**Formation energy across crystals of space group P-3m1 that contain antimony: a screening study**

The question is which of 15 crystals of space group P-3m1 that contain antimony has a formation energy of -0.63 eV/atom, within 0.03 eV/atom. The formation energy is calculated for one candidate at a time with PET-MAD-S 1.6 in UPET. For each candidate, the volume per atom is already known from earlier calculations:

```
candidate    volume per atom (Å³)
SrSn2Sb2                    33.67
BaCd2Sb2                    32.70
Ag3Bi2SbSe6                 24.57
SrCaCd4Sb4                  29.80
BaCa2Sb2                    39.05
Mg2Sb3                      28.15
CaMg2Sb2                    28.43
CaCd2Sb2                    28.92
BaMg2Sb2                    32.50
CaBe2Sb2                    22.14
SrCu2Sb2                    24.80
Ba2Ag2BiSb                  32.52
BaSn2Sb2                    35.50
BaSrMg4Sb4                  31.37
SrCd2Sb2                    30.67
```

Guiding the choice is a trend seen in earlier results for crystals of space group P-3m1 that contain antimony, where a larger volume per atom mostly goes with a lower formation energy. For Ag3Bi2SbSe6, the first candidate, the formation energy comes out as -0.28 eV/atom. Since the result is above the target, the next candidate has a larger volume per atom. The choice is SrCaCd4Sb4 (29.80 Å³), which gives -0.62 eV/atom. That value lies close enough to -0.63 eV/atom, and this crystal ends the search after two runs.